Which of the films that contain tin reaches a target work function

We search 9 films that contain tin for one with a work function of 4.70 eV within 0.04 eV, calculating the work function with PBEsol in GPAW 26.7.0 for one candidate at a time. The table below lists the mean nearest-neighbour distance of each candidate from earlier calculations.

| candidate | crystal structure | film | mean nearest-neighbour distance (Å) |
|---|---|---|---|
| BaGa4Sn(11-20) | P3m1 | 4.8 Å | 2.773 |
| PtSn4(001) | Ccce | 12.8 Å | 2.693 |
| Fe3Sn(110) | Fm-3m | 4.2 Å | 2.467 |
| Al6AgSn(111) | – | 9 Å, Sn at the surface | 2.838 |
| CdNiGeSn(10-10) | – | 7 Å, Ge at the surface | 2.490 |
| Li2AgSn2(001) | I4_1/amd | 14.9 Å | 2.728 |
| Si2GeSnC2(010) | Cm | 5.1 Å | 1.986 |
| Li2Sn5(100) | P4/mbm | 5.1 Å | 2.907 |
| AlSn2P3(100) | – | 12 Å, Al at the surface | 2.475 |

For films that contain tin, earlier results link a larger mean nearest-neighbour distance to a smaller work function in most cases, which directs the search.

1. The search begins with Si2GeSnC2(010), which yields 5.01 eV.
2. The value exceeds the target, and we choose Fe3Sn(110), whose mean nearest-neighbour distance is larger at 2.467 Å. It gives 4.66 eV.

We reach the target with Fe3Sn(110), at 4.66 eV, after two runs in total.